The mean nearest-neighbour distance of Ga5InTe6 (single layer) should come to 2.5912 Å, within 0.0010 Å. The question is which biaxial strain in its plane achieves this, and PBEsol calculations in GPAW 26.7.0 settle it. Runs were possible at a fixed set of values, namely -2.4, -1.2, 0, +1.2 and +2.4 %.

The first run, at 0 %, gives 2.5763 Å. The value stands too low at this point. Because stretching a crystal usually moves its atoms apart, the right move is clear. The search goes to +1.2 %. There it finds 2.5832 Å. Following a straight line through the last two points leads to about +2.6 %. The nearest setting on offer is +2.4 %, and it yields 2.5906 Å. The value falls within the tolerance. With three runs, the search is complete.